Biaxial strain in the (001) plane needed for a chosen density in Zn2CuSnO4 (C2/m)

This entry tracks a search for the biaxial strain in the (001) plane that brings the density of Zn2CuSnO4 (C2/m) to 5.83 g/cm³, within 0.01 g/cm³, using PBE calculations in VASP 6.6.1. Calculations are available only at the following settings: -1.5, -0.75, 0, +0.75 and +1.5 %.

A first calculation at 0 % yields 5.88 g/cm³.

The value so far is too high. Since stretching a crystal usually lowers its density, the next setting to try is +0.75 %, which gives 5.83 g/cm³. That is close enough to the target of 5.83 g/cm³, and the search ends.